Among 8 crystals of space group Cmmm, one with a density of states near the Fermi level of 0.70 states/eV per atom, within 0.01 states/eV per atom, is sought. The density of states near the Fermi level is calculated for one candidate at a time at the MS2 level with VASP. Prior to these calculations, all structures were relaxed with r2SCAN.

The following table gives the mean atomic mass of each candidate, which is known in advance.

```
candidate   mean atomic mass (u)
HfTi2N                     72.06
Al4NiPt2Ru                 82.23
Zr3HfN4                    63.52
VCoO4                      28.98
HfW2N                     140.04
ZrHf2NbN4                  74.64
HfMo2N                     96.10
Ta2Se5                    108.11
```

In previous results for crystals of space group Cmmm, the mean atomic mass and the density of states near the Fermi level tend to rise together, so a higher mean atomic mass is taken to indicate a higher density of states near the Fermi level when candidates are selected. The search begins with Ta2Se5, for which a density of states near the Fermi level of 0.59 states/eV per atom is calculated. As the result is too low, HfW2N is calculated next, its mean atomic mass of 140.04 u being higher. It yields 0.70 states/eV per atom. This result is within the tolerance, so this crystal was identified as the one sought.